This search uses PBEsol in the unnamed code to find out at which pressure the volume per atom of Be12Mo (I4/mmm) comes to 8.41 Å³, within 0.01 Å³. For this, the options are -2, 0, 0.7 and 3 GPa, with nothing outside that list.

Run one is at 0 GPa and comes out at 8.30 Å³. The current value is too low. It is known that pressure lowers the volume per atom, so -2 GPa is the sensible next setting. It gives 8.42 Å³. This is close enough to 8.41 Å³, and the search ends.